**A target volume per atom among crystals that contain aluminium**

Question: which of 9 crystals that contain aluminium has a volume per atom of 14.026 Å³, within 0.600 Å³? We calculate the volume per atom with PBEsol in VASP 6.6.1, one candidate at a time. The mean atomic mass is known for all candidates. Here it is:

| candidate | structure | mean atomic mass (u) |
|---|---|---|
| Al4Sb3As | P-4m2 | 68.5 |
| AlIn2As3 | Pm | 80.2 |
| Sc3AlCu2O8 | R-3m | 29.8 |
| Al3Co | P-6m2 | 35.0 |
| AlAg | Pbcm | 67.4 |
| Cr4AlGaB4 | Cmmm | 34.8 |
| NaAlO2 | P6_3/mmc | 20.5 |
| Al3Ga3As4P2 | P3m1 | 54.3 |
| Al2NiOs | P4/mmm | 75.7 |

Earlier results for crystals that contain aluminium show that those with a higher mean atomic mass mostly have a larger volume per atom. That guides the choice here. We start with Sc3AlCu2O8, which gives 11.169 Å³. The value falls short. A higher mean atomic mass should help, so Al3Co, at 35.0 u. It gives 14.033 Å³. This is the crystal that was sought, with a value matching 14.026 Å³.